The question is: what share of S replaced by Se brings the band gap of La2S2O (Pnma) to 1.71 eV, to within 0.02 eV? The calculations use PBEsol in VASP. Only the following settings can be used in a run: 0, 12.5, 50, 75 and 100 %.

At 12.5 %, the first run gives 1.89 eV. The value is above the target. With only one run we cannot tell which way to move, so we try 75 %. The result is 1.72 eV. This meets the target: at 75 %, the result is 1.72 eV.